## Finding the pressure at which Al3Cu3Ag2 (C2/m) reaches a target lattice parameter a

Using SIESTA 5.4.2 at the PBEsol level, I search for the pressure that brings the lattice parameter a of Al3Cu3Ag2 (C2/m) to 9.29 Å, with a tolerance of 0.01 Å. The settings available to me were 0, 2, 4 and 6 GPa, and I have no results in between.

I begin at 0 GPa, where I find 9.34 Å. At this point my result was too high. It is known that pressure usually shortens the lattice parameters, so the next setting I chose was 4 GPa, and it yielded 9.25 Å. Following a straight line through the last two runs, the target should lie near 2.2 GPa. The nearest available setting, 2 GPa, gives 9.29 Å. The result agrees with 9.29 Å within the tolerance, which concluded the search. In total I made three runs.